Worked example: finding the thickness of a film with (11-20) faces at which ZrTiN2 (R-3m) reaches a chosen surface energy

The task: find the thickness of a film with (11-20) faces at which ZrTiN2 (R-3m) has a surface energy of 2.96 J/m², give or take 0.01 J/m². Each trial is a PBEsol calculation run in Quantum ESPRESSO 7.5. Only the settings 4.7, 6.2, 7.8 and 9.3 Å are open to us, so we work with these.

Our first try is at 7.8 Å, and it comes out at 2.88 J/m².

That is too low. From one run we cannot tell which way to go, so we try 9.3 Å next. It gives 2.79 J/m².

The direction was wrong, so the next setting is 6.2 Å, on the other side. The result is 2.89 J/m².

Still short of the target after a step in the right direction. We try 4.7 Å, further on, and get 2.96 J/m².

That is within the tolerance of the target, so no further runs are needed.